The question for EuTe (rock salt) is at which biaxial strain in the (001) plane its maximum zone-centre phonon frequency without LO shift reaches 122.2 cm⁻¹, within 2.0 cm⁻¹. We answer it with PBE calculations in VASP. The calculations can be done at -3, -2, -1 and 0 % and at no other settings.

A first run at 0 % yields 111.5 cm⁻¹. The first run already used the setting at the end of the range, and its value came out too low. Only settings on one side remain, so the next run used -1 %, which gave 119.2 cm⁻¹.

The change went the right way but fell short. Moving on to -3 % gives 135.8 cm⁻¹. Since the results at -3 % and -1 % bracket the target, we chose -2 %, which lies between them, and obtained 127.3 cm⁻¹. The target of 122.2 cm⁻¹ lies between the results for -2 % and -1 %, which are neighbouring settings, but neither result falls within the tolerance. The closest is -1 %, at 119.2 cm⁻¹. A straight line between the two results reaches the target at about -1.4 %.